Which of 9 films that contain sodium has an ionisation energy of 8.20 eV, within 0.20 eV? This is answered by calculating the ionisation energy of one candidate at a time, with LDA in CP2K. Before these calculations, all structures were relaxed with a different method, r2SCAN.

The table below lists the band gap of each candidate, taken from earlier calculations.

```
candidate,crystal structure,film,band gap (eV)
KNaTe(001),Pnma,4.6 Å,1.9
NaIO4(001),I4_1/a,5.7 Å,2.7
NaNiO2(100),C2/m,5.0 Å,0.2
NaMgF3(001),Pnma,8.0 Å,5.6
NaCdSb(010),Pnma,7.1 Å,0.4
Na4ZnCdS4(001),I222,5.4 Å,1.9
Na3BrCl2(110),I4/mmm,11.4 Å,4.5
Na3SbS4(001),I-43m,7.1 Å,2.0
NaSbO3(11-20),R-3,8.0 Å,1.8
```

Among films that contain sodium, earlier results suggest that a larger band gap mostly goes with a higher ionisation energy. The search uses this to choose the next candidate.

The first candidate is NaCdSb(010), and its ionisation energy comes out as 4.35 eV. Too low, so the next choice is Na3BrCl2(110), whose band gap is larger (4.5 eV). The result is 6.83 eV. That is below the target. The next candidate therefore has a larger band gap: NaMgF3(001), at 5.6 eV, which gives 8.33 eV. This is the crystal that was looked for, found after three runs.